What shear strain between [001] and [110] brings the minimum direct gap of GaAs (zinc blende) to 0.289 eV? We accept anything within 0.009 eV and find it with PBEsol calculations in GPAW 26.7.0. The settings we can run are 0, +2.25, +4.5 and +6.75 %, and those are the only ones available to us.

Starting at +6.75 %, we get 0.193 eV. Starting at the edge of the available settings gave a value below what we want. Nothing lies past that edge, so the search can only continue inward, with +4.5 %. That run gives 0.212 eV.

Closer, but not there yet. Going further, to +2.25 %, gives 0.289 eV. Close enough, so no further runs are needed.

Laid out in order, the runs look like this.

```
strain (%)  minimum direct gap (eV)
6.75                          0.193
4.5                           0.212
2.25                          0.289
```